Calculations with CP2K at the PBEsol level are employed to determine the strain along [111] under uniaxial stress at which the volume per atom of SrSnO3 (cubic perovskite) equals 13.68 Å³ within 0.01 Å³. In practice this question can only be addressed at -2, -1, 0, +1 and +2 %, since these are the only settings at which runs are possible.

The first run, at 0 %, gives 13.81 Å³.

The result so far was too high, and since stretching a crystal usually gives it more volume, the next run used −1 %, which gave 13.74 Å³.

On a linear estimate the target lies at about −1.9 %, and at −2 %, the nearest setting available, one obtains 13.68 Å³.

As this result falls within the tolerance around the target of 13.68 Å³, the search stopped at this point.

Taken together, these calculations are summarized below in the order in which they were made.

\begin{tabular}{lr}
\hline
strain (\%) & volume per atom (Å³) \\
\hline
0 & 13.81 \\
-1 & 13.74 \\
-2 & 13.68 \\
\hline
\end{tabular}